# Solving for the strain along [0001] under uniaxial stress at which SiSnC2 (P3m1) reaches a target mean nearest-neighbour distance

At which strain along [0001] under uniaxial stress does the mean nearest-neighbour distance of SiSnC2 (P3m1) come to 1.9677 Å, within 0.0010 Å? We answer this with PET-MAD-S 1.6+D3(BJ) calculations in UPET. We can run the calculation at -3, -2, -1 and 0 %, and at no other setting.

We start at 0 %. The result is 1.9751 Å. The value so far is too high. We know that stretching a crystal usually moves its atoms apart. The next setting is therefore −1 %. It gives 1.9680 Å. That lies within the tolerance. The search took two runs.